### Locating the pressure that yields a desired lattice parameter a for BaTiO3 (R3m)

For BaTiO3 (R3m), we vary the pressure until the lattice parameter a matches 5.511 Å to within 0.007 Å, calculated with LDA in Quantum ESPRESSO 7.5. The accessible settings are restricted to 0, 4, 8 and 16 GPa.

The first run, at 0 GPa, gives 5.590 Å. 8 GPa is chosen next because the value is too high and pressure usually shortens the lattice parameters. This run gives 5.509 Å. This value falls inside the tolerance, which concludes the search. Linear interpolation places exactly 5.511 Å at roughly 7.80 GPa.